**Search over strain along [001] under uniaxial stress for the volume per atom of TiAl6Mo (P4/mmm)**

At which strain along [001] under uniaxial stress does TiAl6Mo (P4/mmm) have a volume per atom of 15.33 Å³, within 0.02 Å³? To be answered by PBE calculations in VASP 6.6.1. Runs are available only at -1, 0, +1 and +2 %.

At 0 %: 15.43 Å³.

Value so far is too high. Since stretching a crystal usually gives it more volume, the next setting is −1 %, which gives 15.32 Å³. That meets the tolerance. No further runs needed.